**Reaching a chosen lattice parameter a in Zr3CN2 (I4/mmm) by adjusting share of Zr replaced by Hf**

The question here concerns Zr3CN2 (I4/mmm): what share of Zr replaced by Hf brings its lattice parameter a to 4.568 Å, give or take 0.003 Å? Calculations with PBE, carried out in VASP 6.6.1, provide the answer. The calculations, however, can only be carried out at 0, 33.3, 50, 83.3 and 100 %, and at no other settings.

Starting at 50 %, we obtain 4.598 Å. So far the value is above the target. To learn which way to go, we make a second run at 100 %, and it returns 4.567 Å. The result is close enough to the target value of 4.568 Å to fall within the tolerance, and the search is complete after two runs. If we interpolate between the calculated points, the value of exactly 4.568 Å corresponds to roughly 98.4 %.